The question is at which pressure the lattice parameter a of NaF (rock salt) reaches 4.4025 Å, within 0.0090 Å. Calculations with r2SCAN+rVV10 in VASP answer it. Values can be obtained at 0, 3, 6 and 9 GPa, but not in between.

The search starts at 3 GPa. This gives 4.4847 Å.

The next run uses 9 GPa and gives 4.3865 Å. This choice follows from the last result, which was too high, and from the fact that pressure usually shortens the lattice parameters.

The results at 3 GPa and 9 GPa enclose the target. The next run is at 6 GPa, which lies between them. It gives 4.4305 Å.

The settings 6 GPa and 9 GPa are neighbours. The target of 4.4025 Å lies between their results. Neither result is within the tolerance. The closest is 9 GPa, with 4.3865 Å. A straight line between the two results reaches the target at about 7.9 GPa.